The aim is to find the strain along [11-20] under uniaxial stress at which La2O3 (P-3m1) has a uniaxial stress of 1.1 GPa, within 0.2 GPa. Each run is a PBEsol calculation in SIESTA. Only -2, -1, +1 and +2 % are possible as settings for the runs.

The search starts at -1 %. The result is -1.2 GPa.

The current result is too low, and more stretching needs more tensile stress. The search therefore continues with +2 %, which gives 2.1 GPa.

A linear estimate from the last two runs points to about +1.1 %. The closest setting on offer is +1 %. It gives 1.0 GPa.

This result is close enough to the target, so no further run is needed.